## Which strain along [110] under uniaxial stress gives Zn5Ni4Ag (P4/mmm) the transverse strain we want?

In this exercise, we look for the strain along [110] under uniaxial stress at which Zn5Ni4Ag (P4/mmm) has a transverse strain of -0.58 %, to within 0.06 %. The calculations use PET-OMat-S in UPET. You can only run the calculation at the following settings: -1.5, -0.75, +0.75 and +1.5 %.

At -1.5 %, the first calculation gives 0.66 %. We move to +0.75 %, since the value so far is too high and a crystal that is stretched in one direction usually shrinks across it. This run gives -0.29 %. From a straight line through the last two points, the target should lie near +1.44 %. The closest setting we can use is +1.5 %, and there the result is -0.58 %. The result is within the tolerance, and the search is finished after three runs.